Si3GeC2 (P3m1): solving for the pressure that yields a given lattice parameter a

Goal of this workflow: a lattice parameter a of 3.150 Å (within 0.006 Å) for Si3GeC2 (P3m1), reached by adjusting the pressure. Each run is an LDA calculation in SIESTA 5.4.2. The settings available for a run are 0, 2, 4 and 8 GPa, and nothing in between.

We start at 0 GPa and get 3.178 Å. The current result is too high. It is known that pressure usually shortens the lattice parameters, so the search continues with 2 GPa. This gives 3.162 Å. A straight line through the last two runs reaches the target at about 3.5 GPa. The nearest available setting is 4 GPa, which gives 3.148 Å. This meets the target within the tolerance. The search took three runs in total.